### The volume per atom of crystals of space group Cmm2: a search for a target value

Among 12 crystals of space group Cmm2, which one has a volume per atom of 12.72 Å³, within 0.60 Å³? To answer this, we calculate the volume per atom with PET-OMAD-S in UPET, one candidate after another.

The mean atomic mass requires no new calculation. The table shows it for every candidate.

```
candidate	mean atomic mass (u)
Y2Sc3In3N8	48.07
Ga2In2SbP3	72.97
Mg3Sb2As2P2	58.69
TaNbMo2	116.44
WMoO6	46.97
WTeSe3O3	74.54
Ta2Nb2CN3	75.22
WSiGe2O8	40.43
YNbV5Sn6	88.37
Si3Ge2SnC2	46.53
CaLaBi	129.32
Y2Al3In3N8	44.70
```

We draw on earlier results for crystals of space group Cmm2. In these, a higher mean atomic mass usually comes with a larger volume per atom. The search is guided accordingly. The search starts with CaLaBi, which gives 32.89 Å³. The value is too high. A lower mean atomic mass is called for, so Y2Sc3In3N8 comes next (48.07 u). The result is 12.51 Å³. The result matches the target of 12.72 Å³. This crystal is the one sought.